### Setting the volume per atom of AlGa2SbAs2 (P3m1) by varying the share of Ga replaced by In

The aim is the share of Ga replaced by In at which AlGa2SbAs2 (P3m1) has a volume per atom of 27.2 Å³, to within 0.2 Å³. Calculations use PET-OMAD-S in UPET 0.3.1. Only the settings 0, 16.7, 66.7, 83.3 and 100 % are available for calculation, and no values in between can be run.

Starting at 100 %, the result is 28.4 Å³.

The search began at the limit of the available settings, and the result there was too high. With only one direction left open, the next run took 83.3 % and returned 27.8 Å³.

A linear estimate puts the target at roughly 67 %, so the next run is at 66.7 %, the closest setting. It gives 27.1 Å³.

That result is within the tolerance, and the search stops after three runs.